At which biaxial strain in the (001) plane does the mean nearest-neighbour distance of Ga3InN4 (P-4m2) equal 1.972 Å, within 0.001 Å? Calculations with PBEsol in VASP settle it. The search is limited to -1.2, 0, +1.2 and +2.4 %. Runs cannot be made at any other setting.

The opening run uses 0 %. It yields 1.979 Å. The value so far is too high. It is known that stretching a crystal usually moves its atoms apart. The next setting is therefore -1.2 %. It gives 1.972 Å. That is close enough to 1.972 Å. No further runs are needed.